Search over biaxial strain in the (001) plane for a chosen density of YCrO4 (I4_1/a)

I search for the biaxial strain in the (001) plane that gives YCrO4 (I4_1/a) a density of 4.595 g/cm³ (tolerance 0.010 g/cm³), calculating with PET-OMat-S in UPET. My calculations are restricted to -2, -1, 0, +1 and +2 %, so the answer has to come from those runs.

Run 1, at 0 %, gives 4.696 g/cm³. The value so far is too high. Since stretching a crystal usually lowers its density, I moved to +1 %, which gives 4.645 g/cm³. Taking the last two points as a straight line puts the target at roughly +2.0 %, so I go to +2 %, the nearest setting. It gives 4.597 g/cm³. That is inside the tolerance, and I need no further runs.